# Identification among crystals of space group P-3m1 of a crystal with a given minimum direct gap

Which of 13 crystals of space group P-3m1 has a minimum direct gap of 1.096 eV, to within 0.040 eV? Candidates are calculated one after another with r2SCAN in VASP 6.6.1. The crystal structures had been relaxed with r2SCAN+rVV10 before these calculations were performed.

The mean atomic mass of each candidate is already known and is listed below.

| candidate | mean atomic mass (u) |
|---|---|
| Ge2Sb2Se5 | 87 |
| In2Ge2S5 | 59 |
| Lu2Ge2O5 | 64 |
| Sc2Ge2Te5 | 97 |
| Pb3Te2Se | 159 |
| Sc2Ge2O5 | 35 |
| Ge2As2Te5 | 104 |
| Ge2Bi2Se5 | 106 |
| In2Ge2O5 | 51 |
| Sc2CCl2 | 35 |
| Ge2Bi2Te5 | 133 |
| Sc2Ge2Se5 | 70 |
| CdH2O2 | 29 |

The search is guided by earlier results for crystals of space group P-3m1: in these, a higher mean atomic mass is mostly accompanied by a smaller minimum direct gap. For the first candidate, Ge2Bi2Se5, the calculation yields 0.633 eV. Too low. The search turns to Sc2Ge2Se5, whose mean atomic mass of 70 u is lower, and finds 0.968 eV. The straight line defined by the last two results meets the target at a mean atomic mass of approximately 56 u. The next calculation is therefore for In2Ge2S5, whose mean atomic mass of 59 u is the closest available, and it gives 0.946 eV. Contrary to expectation, In2Ge2S5 gives a value further from the target. The mean atomic mass is evidently not the only factor, and the search proceeds. With the value too low, In2Ge2O5 is chosen next for its lower mean atomic mass of 51 u. The calculation returns 0.637 eV. With In2Ge2O5, the value departs from the target rather than approaching it, so the mean atomic mass cannot be the sole guide. The search is continued. With the value too low, CdH2O2 is chosen next for its lower mean atomic mass of 29 u. The calculation returns 2.645 eV. With the value too high, Sc2Ge2O5 is chosen next for its higher mean atomic mass of 35 u. The calculation returns 1.124 eV. The result is within the tolerance, and the search ends with this crystal.